### Which biaxial strain in the (110) plane gives Li6MgF8 (Fm-3m) the wanted band gap

We look for the biaxial strain in the (110) plane that brings the band gap of Li6MgF8 (Fm-3m) to 8.397 eV (tolerance 0.020 eV), calculating with PBEsol in VASP. Runs are only possible at the settings -2, -1, 0, +1 and +2 %.

The first run, at +2 %, gives 8.138 eV. Since the first run already sat at the end of the range and fell short of the target, only settings on one side are left. Next is +1 %: 8.270 eV. The last two runs, joined by a straight line, point to about 0.0 %. The closest setting we can use is 0 %, giving 8.401 eV. This meets the target of 8.397 eV within tolerance, and the search ends after three runs in total.

The following table gives every run from this page in the order it was made.

| strain (%) | band gap (eV) |
|---|---|
| 2 | 8.138 |
| 1 | 8.270 |
| 0 | 8.401 |